The question here is at which share of As replaced by P the mean nearest-neighbour distance of AlAsO4 (I-4) comes to 1.608 Å, to within 0.007 Å. Calculations with PBEsol in GPAW 26.7.0 are used to find it. Calculations can be run only at the settings 0, 25, 50, 75 and 100 %.

Our starting point is 50 %. There the result is 1.644 Å.

This is too high, and a single run does not tell us which way to go, so we make a second run at 75 %. It gives 1.611 Å.

The result is within the tolerance of the target value, so no further runs are needed. In total the search took two runs.